# The share of Si replaced by Ge at which Si3N4 (I-43d) reaches a chosen static permittivity

For Si3N4 (I-43d), the static permittivity is to be brought to 12.3, within 0.1, by choosing the share of Si replaced by Ge. Calculations with PBEsol in the unnamed code at different settings settle the question. Calculations are available only at 0, 16.7, 66.7, 83.3 and 100 %, so the answer has to be chosen from among these settings.

Starting at 83.3 %, the result is 11.7. Since the result is too low and a single point gives no direction, a second run at 100 % is needed. It yields 12.3. The result agrees with 12.3 to within the tolerance, and no further runs are needed.